At what shear strain between [0001] and [1-100] is the minimum direct gap of SiS2 (CdI2 type) 1.85 eV, to within 0.01 eV? We find out with LDA calculations in GPAW. Runs are possible only at 0, +2.25, +4.5 and +6.75 %.

Starting at +6.75 %, the calculation returns 1.74 eV. The first run sits at an end of the available range, and its value is too low. This leaves settings on one side only. The next run uses +2.25 % and gives 1.82 eV. A straight line through the last two results puts the target at roughly +0.6 %. At 0 %, the nearest setting available, the value is 1.85 eV. This meets the target of 1.85 eV within the tolerance, and the search stops.

In order of execution, the runs are as follows.

| strain (%) | minimum direct gap (eV) |
|---|---|
| 6.75 | 1.74 |
| 2.25 | 1.82 |
| 0 | 1.85 |